Target: a minimum direct gap of 1.994 eV, within 0.100 eV, for one of 13 crystals that contain tin. Calculations are done one at a time with PBE+D3(BJ) in GPAW. All calculations start from structures relaxed with PBEsol.

Candidates with their known mean atomic mass:

```
candidate   structure  mean atomic mass (u)
ZnSnN2         Pna2_1                 53.03
In4SiSnO10       Amm2                 47.88
GeSnO4         P2_1/c                 42.56
Li2CdSnSe4      I-42m                 70.11
Al2GeSnO6          R3                 34.13
Si3SnO8           R3m                 27.58
SnO2           P3_121                 50.24
Si4SnC5          P3m1                 29.11
SnC          wurtzite                 65.36
Si3SnO8          Fmm2                 27.58
ZnSnO3            R3c                 46.42
Sn3N4            P31c                 58.88
Na2CdSnS4       I-42m                 50.67
```

Among crystals that contain tin, a higher mean atomic mass mostly goes with a smaller minimum direct gap, according to earlier results. The choice follows this.

For SnC, taken first, the minimum direct gap is 1.101 eV. The result lies below the target. The next candidate therefore has a lower mean atomic mass: ZnSnN2, at 53.03 u, which gives 0.197 eV. For ZnSnN2 the value went the wrong way. The mean atomic mass alone does not decide the outcome. To bring the value up, Si3SnO8 (R3m) is chosen (mean atomic mass 27.58 u, lower). Result: 3.233 eV. By a straight-line estimate the target lies at a mean atomic mass of about 37.97 u. Next is Al2GeSnO6 (34.13 u), the closest left: 1.929 eV. Close enough to 1.994 eV, so this crystal is the answer. Stopped after four runs.